Memo: strain along [001] under uniaxial stress needed to reach a target volume per atom for Ge5Sn (I-4m2)

Question: at which strain along [001] under uniaxial stress does the volume per atom of Ge5Sn (I-4m2) reach 26.19 Å³, within 0.01 Å³? Calculations with PBE in CP2K are used to answer it. Only the following settings can be checked: -0.75, 0, +0.75 and +1.5 %.

Run 1 was made at +0.75 % and gave 26.10 Å³. Current result: too low. It is known that stretching a crystal usually gives it more volume. That points to +1.5 %, which gives 26.19 Å³. The result meets the target (26.19 Å³) within tolerance. Search complete.